Search over biaxial strain in the (100) plane for a target density in PbS2 (I4/mcm)

Calculations with r2SCAN in GPAW serve to locate the biaxial strain in the (100) plane at which PbS2 (I4/mcm) reaches a density of 6.35 g/cm³, within 0.01 g/cm³. The available settings were limited to -1, -0.5, 0, +0.5 and +1 %.

The search begins at 0 %, with a result of 6.32 g/cm³.
With the value too low, the choice of the next setting follows from the fact that stretching a crystal usually lowers its density. It is -1 %, with a result of 6.37 g/cm³.
From a linear estimate through the last two runs, the target lies near -0.60 %, so the next run is at -0.5 %, the closest setting available. It gives 6.35 g/cm³.
With this value inside the tolerance, the search stops after three runs.